We wish to identify which of 10 crystals of space group P3m1 that contain silver comes within 7.00 GPa of a Young's modulus of 87.31 GPa. Each candidate is calculated separately in UPET 0.3.1 with PET-OMat-S.

For each candidate, the formation energy is known from earlier calculations and is shown below.

```json
[
  {"candidate": "Cu2AgRh", "formation energy (eV/atom)": 0.1258},
  {"candidate": "Cu2Ag7Sn3", "formation energy (eV/atom)": 0.1208},
  {"candidate": "Co5Ag6Au", "formation energy (eV/atom)": 0.2550},
  {"candidate": "CuAgIr", "formation energy (eV/atom)": 0.1737},
  {"candidate": "AgPd2Sn2", "formation energy (eV/atom)": -0.3692},
  {"candidate": "AlCu7Ag8", "formation energy (eV/atom)": 0.0698},
  {"candidate": "LiAgCl2", "formation energy (eV/atom)": -1.2800},
  {"candidate": "Ni2AgIr3", "formation energy (eV/atom)": 0.1791},
  {"candidate": "NiAgIr2", "formation energy (eV/atom)": 0.2249},
  {"candidate": "InNiAgPd", "formation energy (eV/atom)": 0.0286}
]
```

Within crystals of space group P3m1 that contain silver, earlier results show that the Young's modulus is mostly higher when the formation energy is higher. This observation guides the choice that follows.

A first calculation is made for AgPd2Sn2. The result is 71.44 GPa. This is too low, so we next choose a crystal with a higher formation energy: InNiAgPd, whose formation energy is 0.0286 eV/atom. It gives 71.92 GPa. Since the value is too low, the next candidate should have a higher formation energy. We take Cu2Ag7Sn3 (0.1208 eV/atom) and find 19.41 GPa. The result for Cu2Ag7Sn3 has moved away from the target, contrary to the rule of thumb. This shows that the formation energy is not the only factor that matters. We are below the target, so we look for a higher formation energy. The choice falls on Co5Ag6Au, with 0.2550 eV/atom, which gives 90.64 GPa. With this result we have found the crystal we were looking for, and no further candidates need to be examined.